I wanted to find the pressure at which BP (wurtzite) had a linear thermal expansion coefficient at 300 K of 2.2 ×10⁻⁶/K, to within 0.1 ×10⁻⁶/K, and ran PBEsol calculations in VASP to find it. The calculations could only be run at 0, 4, 8 and 16 GPa.

The first run, at 16 GPa, gave 1.7 ×10⁻⁶/K.

The result from the first run, made at an end setting, was too low. Because no setting existed past that end, the search could only continue in one direction, and 8 GPa gave 2.1 ×10⁻⁶/K.

That was within the tolerance of the target, so the search stopped there.